Finding a wanted band gap among crystals that contain potassium

My question here is which of 9 crystals that contain potassium reaches a band gap of 2.14 eV, with a tolerance of 0.20 eV. I answered it by calculating candidates one after another with HSE03 in VASP 6.6.1. I did not relax the structures with the method used for the properties but beforehand, with PBE. To guide the search, I use the mean atomic mass, which is known for all candidates and given below.

| candidate | structure | mean atomic mass (u) |
|---|---|---|
| K3Sb | Fm-3m | 59.76 |
| K5NaSe3 | P-62m | 50.60 |
| K5NaTe3 | P-62m | 66.81 |
| KNbO3 | cubic perovskite | 36.00 |
| KF | rock salt | 29.05 |
| KLiTe | P4/nmm | 57.88 |
| K5NaS3 | P-62m | 34.96 |
| KAuBr2 | P-3m1 | 98.97 |
| KGaF4 | I-4m2 | 30.80 |

Earlier results for crystals that contain potassium show that those with a higher mean atomic mass mostly have a smaller band gap. I use this to guide the choice of the next candidate.

For K3Sb, the first candidate, I obtain 1.16 eV. As the value is too low, I went on to K5NaSe3, whose mean atomic mass of 50.60 u is lower. The calculation gives 1.76 eV. This is too low, so I turned to a crystal with a lower mean atomic mass: K5NaS3, whose mean atomic mass is 34.96 u. It gives 2.08 eV. This is the crystal I was looking for, so the search ends here, after three runs.